**Adjusting biaxial strain in the (001) plane to reach a target volume per atom in Fe2Co2Ni7Pt (Pmm2)**

For Fe2Co2Ni7Pt (Pmm2), the biaxial strain in the (001) plane is sought at which the volume per atom equals 11.62 Å³ to within 0.02 Å³. The calculations employ PET-OMat-S and were run in UPET. Only the settings 0, +1.5, +3 and +4.5 % are open to calculation in the present work.

The initial run was made at 0 % and produced 11.39 Å³. Because stretching a crystal usually gives it more volume, a value that is too low indicates which side of the range to pursue. The run at +1.5 % was chosen on that basis and yields 11.52 Å³. On a straight-line estimate through the last two results, the target lies at about +2.7 %. The next run was therefore made at +3 %, the nearest possible setting, and gave 11.63 Å³. The tolerance is met, and the search is accordingly closed.